At which biaxial strain in the (100) plane does SiSe2 (Ibam) attain a band gap of 3.28 eV, to within 0.01 eV? This was determined from GLLB-SC calculations performed with GPAW. Structural relaxation had been carried out beforehand using r2SCAN+D3(BJ). Calculations are available only at the following settings: -1.5, 0, +1.5 and +3 %.

The first run, at 0 %, gives 3.26 eV. The result is too low. Because one run does not reveal the trend, a further calculation at -1.5 % was carried out, giving 3.21 eV.

The previous change moved the value away from the target. A run on the opposite side, at +1.5 %, yields 3.31 eV. Neither 0 % nor +1.5 %, although adjacent and bracketing the target of 3.28 eV, yields a result within the tolerance. The closest is obtained with 0 %, at 3.26 eV. A linear estimate between the two results gives about +0.6 % for the point at which the target would be met.